The question is at which pressure the band gap of LiC (Immm) reaches 3.129 eV, within 0.020 eV. We answer it with PBEsol calculations in GPAW 26.7.0. The settings we can actually compute are 0, 2, 4 and 8 GPa, and no others.

Starting from 0 GPa, we obtain 3.168 eV. The first run used an end of the available range and gave a value above the target. Only settings on one side remain, so 4 GPa is run next. It gives 3.002 eV. Since 0 GPa and 4 GPa bracket the target, the next run is at 2 GPa, between them: 3.080 eV. So the search ends without a match. 0 GPa and 2 GPa are adjacent settings that bracket 3.129 eV, but neither is close enough. Of the two, 0 GPa is closer, giving 3.168 eV. A linear estimate puts the crossing at about 0.9 GPa.